## Finding the biaxial strain in the (0001) plane that gives Ni3Pt (R-3m) a desired volume per atom

Calculations with MEAM in LAMMPS 22 Jul 2025 are used to determine the biaxial strain in the (0001) plane at which Ni3Pt (R-3m) reaches a volume per atom of 12.22 Å³, allowing a deviation of 0.02 Å³. Calculations are available only at -2.25, -1.5, -0.75 and 0 %, so the answer can be given only in terms of these settings.

The first setting tried is -0.75 %, which gives 12.12 Å³.

The value obtained so far is too low, and since stretching a crystal usually gives it more volume, the next run was placed at 0 %, which gave 12.22 Å³.

This falls within the tolerance around the target of 12.22 Å³, so the search closes after two runs.